Which share of Ga replaced by Al gives Ga2Au (antifluorite) the wanted Debye temperature

The question was at which share of Ga replaced by Al the Debye temperature of Ga2Au (antifluorite) reached 140.1 K, within 7.0 K. We answered it with PET-OMAD-S calculations in UPET. The available settings were 0, 37.5, 50, 75 and 100 %. No others could be used.

At 37.5 %, the first run gave 176.2 K. This was too high. With one run only, the direction was unknown. A run at 0 % gave 138.4 K.

The target was 140.1 K, and this result fell within the tolerance. The search ended. An interpolation between the runs placed exactly 140.1 K at about 1.7 %.